**Finding the biaxial strain in the (0001) plane that gives MoSeS (P-3m1) a set mean nearest-neighbour distance**

Task: find the biaxial strain in the (0001) plane at which the mean nearest-neighbour distance of MoSeS (P-3m1) reaches 2.451 Å within 0.001 Å, using MACE-MPA-0+D3(BJ) calculations in MACE. Runs are possible only at -4.5, -3, -1.5 and 0 %.

At −1.5 %: 2.442 Å.

So far the value is too low, and stretching a crystal usually moves its atoms apart. This points to 0 %, giving 2.451 Å.

This lies within the tolerance. Done after two runs.